# Search for a target Young's modulus among crystals that contain vanadium

This section searches 11 crystals that contain vanadium for one whose Young's modulus is 175.20 GPa, within 10.00 GPa. Each candidate is calculated separately with MACE-MPA-0 in MACE 0.3.16.

The table below lists the volume per atom of each candidate as obtained in earlier calculations.

| candidate | volume per atom (Å³) |
|---|---|
| VCo2NiSi2 (P2_1/m) | 11.5 |
| KVO2 (P4/mmm) | 13.1 |
| HfVN2 (P4/mmm) | 10.5 |
| Hf3VN4 (Pmmm) | 11.1 |
| VMo3N4 (P-3m1) | 9.7 |
| VCu2Sn (Ama2) | 14.9 |
| VMoB2 (I4_1md) | 9.7 |
| TiV2WO8 (P2/m) | 11.1 |
| Ba2LaVCu2O8 (P4/mmm) | 13.4 |
| TiNbVN3 (P3m1) | 9.7 |
| NbVN2 (Cm) | 10.0 |

For crystals that contain vanadium, a larger volume per atom has in earlier results usually been accompanied by a lower Young's modulus. The next candidate was selected accordingly.

Starting with Hf3VN4, the calculated value is 314.26 GPa.

To lower the result, a candidate with a larger volume per atom is selected: Ba2LaVCu2O8 (13.4 Å³), giving 140.77 GPa.

A straight line through the last two results puts the target at a volume per atom of about 12.9 Å³. Of the remaining candidates, KVO2 comes nearest, with 13.1 Å³, and gives 175.91 GPa.

Its value lies within the tolerance, and it is thus the crystal sought.